We sought the thickness of a film with (110) faces at which the mean nearest-neighbour distance of GaP (zinc blende) reaches 2.3111 Å within 0.0030 Å, using PET-OMat-S calculations in UPET. Calculations are available only at the following settings: 3.9, 7.7, 11.6 and 15.4 Å.

The first setting, 7.7 Å, gives a value of 2.3580 Å. The result is too high. Because one run does not reveal the trend, a further calculation at 11.6 Å was carried out, giving 2.3623 Å.

The previous change moved the value away from the target. A run on the opposite side, at 3.9 Å, yields 2.3131 Å. With the target of 2.3111 Å reproduced within the tolerance, the search is complete.

For reference, all calculations are collected below in the sequence in which they were carried out.

```
thickness (Å)  mean nearest-neighbour distance (Å)
7.7                                         2.3580
11.6                                        2.3623
3.9                                         2.3131
```